I want to find, among 12 bromine-doped crystals, one with a change in volume per atom of 1.0 %, within 0.2 %. I compute the candidates one after another with r2SCAN in the unnamed plane-wave code. For each candidate the distance to the site's neighbours is available from earlier calculations and is listed here.

```
candidate	crystal structure	defect	mean distance to neighbours (Å)
ZnSnP2	I-42d	Br-doped, cell of 32 atoms	2.784
RuO2	P4_2/mnm	Br-doped, cell of 24 atoms	2.295
Zn2Cd2SeS3	P3m1	Br-doped, cell of 32 atoms	2.778
Mg2SeS	R3m	Br-doped, cell of 32 atoms	2.747
ThN	rock salt	Br-doped, cell of 32 atoms	2.807
TiO2	P4_2/mnm	Br-doped, cell of 48 atoms	2.439
GaN	zinc blende	Br-doped, cell of 32 atoms	2.555
ZnInAsTe	R3m	Br-doped, cell of 28 atoms	2.854
Ag2GeS3	Cmc2_1	Br-doped, cell of 48 atoms	2.530
NaSbSe2	R-3m	Br-doped, cell of 64 atoms	3.077
Cu2HgSiTe4	I-42m	Br-doped, cell of 32 atoms	3.085
ZnTe	P6_422	Br-doped, cell of 24 atoms	2.874
```

I guide the choice by a trend seen in earlier results for bromine-doped crystals: those with a larger distance to the site's neighbours mostly have a smaller change in volume per atom. Run 1: Br-doped Zn2Cd2SeS3, with a change in volume per atom of 3.3 %. Too high. The next candidate has a larger distance to the site's neighbours: Br-doped NaSbSe2 (3.077 Å). The result is 1.1 %. The target of 1.0 % is met by Br-doped NaSbSe2, with 1.1 %. This concludes the search after two runs.